Tuning the mean nearest-neighbour distance of Si2N2O (Cmc2_1) by share of Si replaced by Ge

The share of Si replaced by Ge required for Si2N2O (Cmc2_1) to have a mean nearest-neighbour distance of 1.7857 Å, within a tolerance of 0.0100 Å, is found through a series of PBEsol calculations in SIESTA 5.4.2. Calculations are available only at the settings 0, 25, 50, 75 and 100 %.

A first calculation at 50 % yields 1.7112 Å. To learn which way to move from a value below the target, a second calculation is carried out at 0 %. It gives 1.6789 Å. Because the previous step led away from the target, the setting is changed to 100 %, on the opposite side. The result is 1.8134 Å. A straight line through the last two runs reaches the target at about 79 %. The nearest available setting is 75 %, which gives 1.7516 Å. The search ends without a setting that satisfies the tolerance. The results for 75 % and 100 %, adjacent among the available settings, bracket the target of 1.7857 Å without falling within the tolerance of it. The closest result is 1.8134 Å, obtained with 100 %. A straight line between the two results meets the target near 89 %.